Which of 10 crystals of three elements has a volume per atom of 35.993 Å³, within 0.900 Å³? The volume per atom is calculated with optB88-vdW in CP2K, one candidate at a time.

The candidates and their known mean atomic masses:

```
candidate  structure  mean atomic mass (u)
Bi4Te5Se        R-3m                 155.3
In3Pt2Sn         R3m                 142.2
Zn2Ga2C3         R3m                  43.7
Pt2BrN         P-4m2                 121.0
W2Se3S         P-3m1                 106.1
SiSn7C8         P3m1                  59.7
InAuTe2        I-42d                 141.7
WMoC2           R-3m                  76.0
HfSi2N4       P2_1/m                  41.5
GaIn5As6       P-4m2                  91.1
```

For crystals of three elements, earlier results link a higher mean atomic mass to a larger volume per atom in most cases. Candidates are chosen with this in mind.

1. The calculation for W2Se3S comes first and yields 20.711 Å³.
2. Below target, so the next candidate is Bi4Te5Se, with a higher mean atomic mass of 155.3 u. It gives 35.687 Å³.

This crystal is the one sought, and the search stops after two runs.